The search here runs through 8 crystals of space group Pmc2_1 that contain silicon, looking for a density of 12.214 g/cm³ within 0.100 g/cm³. Each candidate is calculated in turn with LDA, using VASP 6.6.1. Already on hand for all candidates is the mean atomic mass, given below.

```
candidate	mean atomic mass (u)
CoNi3Si2	49
ZrPt2Si3	94
Pt2MoSi3	95
TaPt2Si3	109
PdPtSi2	89
NbPt2Si3	95
TiCoNi2Si2	47
VPt2Si3	88
```

Earlier results for crystals of space group Pmc2_1 that contain silicon show that those with a higher mean atomic mass mostly have a higher density as well, which helps guide the choice.

The first candidate is TiCoNi2Si2, and its density comes out as 6.666 g/cm³. Since the value is below the target, TaPt2Si3 follows, its mean atomic mass of 109 u being higher. It returns 12.171 g/cm³. The search stops at TaPt2Si3, whose value of 12.171 g/cm³ meets the target.